Using PBEsol in CP2K 2026.2, we calculate the in-plane stress of TiFe2Sn (Heusler) at several settings of the biaxial strain in the (001) plane, looking for the one that gives −3.9 GPa within 0.4 GPa. Runs are available at -1, -0.5, +0.5 and +1 % and at no other settings.

To begin, we try +0.5 %. The result is 1.8 GPa. It helps to recall that more stretching needs more tensile stress. With the value too high, this points us toward −1 %, which gives −3.8 GPa. This lies within the tolerance, so we are done.